Using PBEsol in SIESTA 5.4.2, candidates among 14 crystals that contain oxygen are calculated one by one until one has a band gap within 0.200 eV of 1.685 eV.

Given data: the formation energy of every candidate, taken from earlier calculations.

| candidate | structure | formation energy (eV/atom) |
|---|---|---|
| TiSi2GeO8 | P3m1 | -2.383 |
| SiO2 | P6_3/mmc | -2.761 |
| TaNO | C2/m | -2.146 |
| LiInO2 | Cmmm | -1.719 |
| InHgSnO4 | Pmc2_1 | -1.241 |
| Ba2SrZr2SnO9 | Cmmm | -3.205 |
| BaSrZrPbO6 | P4_2/mmc | -2.629 |
| Tl3Cu5O4 | Cm | -0.375 |
| MgO | wurtzite | -2.696 |
| LiAlSn2O6 | P4/mmm | -1.372 |
| HfGe2SnO8 | Cmm2 | -2.088 |
| ScAlO3 | cubic perovskite | -3.144 |
| Lu2CuO4 | I4/mmm | -2.780 |
| KLiTa2O6 | R32 | -2.884 |

To choose the next candidate, use the trend seen earlier for crystals that contain oxygen: those with a higher formation energy mostly have a smaller band gap.

First comes KLiTa2O6. Its band gap is 2.463 eV. The result lies above the target, so BaSrZrPbO6, whose formation energy is higher at -2.629 eV/atom, is tried. It gives 1.490 eV. The search therefore ends here, after two runs, with the crystal that reaches 1.685 eV.